The thickness of a film with (10-10) faces at which the ionisation energy of CdO (wurtzite) attains 6.075 eV, to within 0.020 eV, is to be determined. For this purpose, calculations are carried out with r2SCAN using the unnamed code. The settings open to calculation are restricted to 6.3, 9.4, 12.6 and 15.7 Å.

A first calculation is made at 9.4 Å, giving 5.689 eV.

Because the value is too low and the direction of the required change is not yet known, a second calculation is performed at 6.3 Å. The result is 6.064 eV. The deviation from the target of 6.075 eV is within the tolerance, so the search stops here, after two runs in all.